Runs in SIESTA 5.4.2 with PBEsol are used to find the biaxial strain in the (0001) plane at which the volume per atom of Sc2AlGaO6 (P-6m2) comes to 10.303 Å³, to within 0.020 Å³. The available settings are -3.6, -2.4, -1.2 and 0 %, and no others.

The first run, at 0 %, gives 10.727 Å³. -2.4 % is tried next because the value so far is too high and stretching a crystal usually gives it more volume. The result is 10.445 Å³. Drawing a straight line through the last two results puts the target near -3.6 %. At -3.6 %, the nearest available, the value is 10.296 Å³. This lies close enough to the target of 10.303 Å³, and the search stops after three runs.